### The volume per atom of SnSiO4 (P2) as a function of biaxial strain in the (001) plane

The goal is a volume per atom of 16.09 Å³ for SnSiO4 (P2), with a tolerance of 0.04 Å³. We vary the biaxial strain in the (001) plane and calculate each case with PBE in VASP 6.6.1. Runs can only be made at -1, 0, +1 and +2 %.

Our first run is at -1 %. It yields 15.63 Å³. Here the result is too low. Since stretching a crystal usually gives it more volume, we can tell where to look rather than guess. The next run uses 0 %, and it yields 15.86 Å³. The last two runs define a straight line. It meets the target at about +1.0 %, so we take the nearest setting, +1 %. The result is 16.09 Å³. We are now within the tolerance, and the search is complete.